Target for this search: a Young's modulus of 290.9 GPa, within 2.0 GPa, among 10 crystals of space group I-4m2. The candidates are calculated one by one with LDA in CP2K 2026.2. The table below lists the mean nearest-neighbour distance of the candidates, taken from previous calculations.

| candidate | mean nearest-neighbour distance (Å) |
|---|---|
| AlIn2AsP2 | 2.47 |
| In2CuBiSe2 | 2.57 |
| Ga2InAs2P | 2.43 |
| AlGa2P3 | 2.34 |
| AlGa2N3 | 1.91 |
| Al2GaP3 | 2.35 |
| Sc2AlN3 | 1.99 |
| Al2InP3 | 2.38 |
| Si2Ge3Sn | 2.42 |
| Al2TlP3 | 2.39 |

Previous results for crystals of space group I-4m2 point to an opposing tendency, namely that a larger mean nearest-neighbour distance mostly accompanies a lower Young's modulus. This informs the choice.

The search began with Ga2InAs2P. Its Young's modulus came out as 101.8 GPa. Too low. Following the rule of thumb, AlGa2N3 was chosen next for its smaller mean nearest-neighbour distance of 1.91 Å, and it gave 289.7 GPa. The result matches the target of 290.9 GPa, so this is the crystal that was looked for. The search took two runs.